Finding the biaxial strain in the (001) plane that gives LaTaO4 (Cmc2_1) a target volume per atom

For LaTaO4 (Cmc2_1), we seek the biaxial strain in the (001) plane at which the volume per atom equals 14.113 Å³ within 0.010 Å³, using PBE calculations in CP2K. For reference, the available settings are 0, +0.5, +1 and +1.5 %, and no others.

The first run, at +0.5 %, gives 13.957 Å³. The current value is too low. From physics, stretching a crystal usually gives it more volume, so the search steps to +1 %. This gives 14.033 Å³.

From the last two runs, a linear estimate gives roughly +1.53 %. The next run is at +1.5 %, the nearest available setting, with a result of 14.113 Å³. This lies within the tolerance, so the search ends after three runs.